The target is a density of 3.97 g/cm³ for Ga4B3P7 (Cm), within 0.01 g/cm³. To find the strain along [001] under uniaxial stress that gives it, runs with PET-OMAD-S in UPET were made. Calculations can only be run at -1.5, 0, +1.5 and +3 %.

With the first setting, 0 %, the value is 3.93 g/cm³. So far the value is too low. Since stretching a crystal usually lowers its density, the next setting lies on the side that corrects this, and −1.5 % gives 3.97 g/cm³. That is close enough to 3.97 g/cm³, so the search stops after two runs.